We are looking for a crystal with a mean nearest-neighbour distance of 1.79 Å, within 0.04 Å, among 9 crystals that contain aluminium. The mean nearest-neighbour distance of each candidate is calculated with PBEsol in the unnamed code, one by one.

Here is the known mean atomic mass for each candidate:

| candidate | mean atomic mass (u) |
|---|---|
| GaAl3N4 (R3m) | 25.8 |
| Al2In4As3P3 (Cm) | 69.2 |
| La2Al3Pb (Pmm2) | 94.3 |
| Al5Mo3 (P4/mmm) | 52.8 |
| AlInSe2 (P4/mmm) | 74.9 |
| AlNi (Cmcm) | 42.8 |
| Sc3Al2BN6 (C2/m) | 23.6 |
| Al2InSb2As (Cm) | 81.2 |
| Al2InB3As6 (Cm) | 54.2 |

Past results for crystals that contain aluminium point the way, since a higher mean atomic mass in these crystals has mostly come with a larger mean nearest-neighbour distance.

1. We start with AlInSe2, which comes out at 2.81 Å.
2. The value lies above the target. A crystal with a lower mean atomic mass should help, so GaAl3N4 (25.8 u) is next, giving 1.90 Å.
3. That is too high, so the next pick has a lower mean atomic mass: Sc3Al2BN6, at 23.6 u. It gives 1.82 Å.

This is the crystal we were looking for.